### Screening crystals of two elements for a target density

Problem: find a crystal among 10 crystals of two elements with a density of 16.8 g/cm³, within 0.5 g/cm³. Method: calculate the density with PET-OMAD-S in UPET 0.3.1, candidate by candidate.

The following table gives the known mean atomic mass for each candidate.

```
candidate	structure	mean atomic mass (u)
Sr3La	Cu3Au type	100.4
V3Pb	Pm-3n	90.0
Al7Co	P2/m	31.0
NbMo	Cmm2	94.4
SrBr2	fluorite	82.5
TiSi	Cmcm	38.0
W2C	P-31m	126.6
BaO	rock salt	76.7
NbN	wurtzite	53.5
PdIr	Pmmm	149.3
```

For crystals of two elements, earlier results show that mean atomic mass and density mostly rise together: a higher mean atomic mass usually means a higher density. The choice follows from this. For the first candidate, Sr3La, the calculation gives 3.6 g/cm³. To bring the value up, we pick a crystal whose mean atomic mass is higher: PdIr, at 149.3 u. The result is 17.4 g/cm³. The result is above the target. We therefore turn to a crystal with a lower mean atomic mass, namely W2C (126.6 u), and obtain 17.0 g/cm³. The search is therefore complete after three runs, and this crystal is the answer.